Finding a match for a specified band gap among crystals of space group P1

We searched among 13 crystals of space group P1 for one with a band gap of 2.59 eV, within 0.10 eV, calculating the band gap with PBEsol in VASP for one candidate at a time.

The known values of the mean atomic mass for the candidates are collected in the following table.

```
candidate        mean atomic mass (u)
BaPb2As2O8                         64
Ga4In2As3P3                        69
HfSi2GeO8                          36
Al2TeSe2                           68
In12BiSb2As3P6                     93
ZrHf2Ge3N8                         56
Cu4SiGeS6                          46
CdPb3Te2SeS                       138
LiAg3C2O6                          38
LiZnPTeSe3                         67
NaLiLa2Hf4O12                      61
MgZnSi2S6                          34
Li4Al2Ga2Te5Se3                    69
```

The choice of candidates was guided by earlier results for crystals of space group P1, in which a higher mean atomic mass mostly goes together with a smaller band gap.

We began with Al2TeSe2, for which the calculation yields 1.90 eV. As the value lies below the target, the search continued with ZrHf2Ge3N8, which has a lower mean atomic mass of 56 u and gives 2.21 eV. A straight line through the last two results puts the target at a mean atomic mass of about 41 u. Of the candidates left, LiAg3C2O6 comes nearest, with 38 u. It gives 0.91 eV. The result for LiAg3C2O6 did not follow the expected trend and moved away from the target, a reminder that the mean atomic mass is not all that matters. The search went on from there. As the value lies below the target, the search continued with MgZnSi2S6, which has a lower mean atomic mass of 34 u and gives 2.53 eV. This candidate is accordingly the crystal in question, which brought the search to an end.